For CoCu (WC type), we look for the thickness of a film with (11-20) faces that brings the mean nearest-neighbour distance to 2.375 Å, within 0.001 Å. The runs are done with MACE-MPA-0 in MACE. Runs can only be done at 3.7, 4.9, 6.1 and 7.4 Å. Nothing in between is available.

Starting at 6.1 Å, the calculation returns 2.399 Å. This is too high, and a single run does not show which way to go. A second run at 3.7 Å gives 2.374 Å. The target of 2.375 Å is met within the tolerance, and the search finishes after two runs.